Finding the biaxial strain in the (0001) plane that gives TaGe2 (P6_222) the wanted density

For TaGe2 (P6_222), the task is to tune the biaxial strain in the (0001) plane until the density is 11.24 g/cm³ to within 0.02 g/cm³. The calculations were done with PBEsol in GPAW 26.7.0. We can only run at 0, +0.75, +1.5 and +2.25 %, which means the closest match among those is the best we can report.

First run: +2.25 %, giving 10.98 g/cm³. The value so far is too low. Since stretching a crystal usually lowers its density, the next setting to try is +1.5 %, which gave 11.12 g/cm³. Going by a straight line through the previous two points, the target should be near +0.86 %. At +0.75 %, the nearest setting on offer, the result is 11.25 g/cm³. This one is inside the tolerance, which ends the search.